Target: a formation energy of -1.887 eV/atom, within 0.070 eV/atom, from a pool of 12 crystals that contain rubidium. Each run covers one candidate, using PBE+U in VASP. The table below lists the mean atomic mass of each candidate, which is already known.

| candidate | mean atomic mass (u) |
|---|---|
| RbCrF4 (P4/mbm) | 35.6 |
| Rb3FeSn2O7 (C2/c) | 50.9 |
| RbVO3 (Pbcm) | 36.9 |
| Rb2K4Fe2O5 (C2/m) | 39.9 |
| Rb2NiAgF6 (Fm-3m) | 45.1 |
| RbBe3FeF9 (P1) | 24.2 |
| RbCrFeF6 (Imma) | 34.1 |
| Cs2RbNi3F9 (P6_3/mmc) | 46.6 |
| RbCo2F6 (Imma) | 35.3 |
| Rb5FeO4 (Pmn2_1) | 54.7 |
| Rb3Fe2NiF9 (P6_3/mmc) | 39.9 |
| RbAlFeF6 (Imma) | 31.4 |

The choice is guided by earlier results for crystals that contain rubidium: where the mean atomic mass is higher, the formation energy is mostly higher as well.

Starting from Rb2NiAgF6, the calculated formation energy is -2.374 eV/atom. With the result too low, we turn to Rb3FeSn2O7, which has a higher mean atomic mass (50.9 u). Result: -1.850 eV/atom. Here the search ends, since this is the crystal that was looked for.